**Crystals of three elements screened for a given bulk modulus**

Among 10 crystals of three elements, one with a bulk modulus of 214 GPa ± 7 GPa is to be found. PBE calculations in the unnamed code are made for one candidate at a time. Values of shortest interatomic distance, known for each candidate from previous calculations, are summarised in the following table.

\begin{tabular}{lrr}
\hline
candidate & structure & shortest distance (Å) \\
\hline
HfSiO4 & I4\_1/amd & 1.638 \\
SrVO3 & cubic perovskite & 1.929 \\
MgAl2O4 & spinel & 1.938 \\
CoPtO2 & R-3m & 1.913 \\
In3SbTe2 & Immm & 3.050 \\
CuInS2 & chalcopyrite & 2.328 \\
CsSnI3 & cubic perovskite & 3.135 \\
BaZrO3 & cubic perovskite & 2.114 \\
BaSnO3 & cubic perovskite & 2.088 \\
LaAlO3 & cubic perovskite & 1.906 \\
\hline
\end{tabular}

Among crystals of three elements, a larger shortest interatomic distance has mostly been found together with a lower bulk modulus in earlier results. The choice of the next candidate was guided by this.

The search is started with BaSnO3. Its bulk modulus is found to be 133 GPa. With the result below the target, HfSiO4 is calculated next, as its shortest interatomic distance of 1.638 Å is smaller. This yields 210 GPa. This crystal matches the target of 214 GPa within the tolerance and is taken as the result of the search.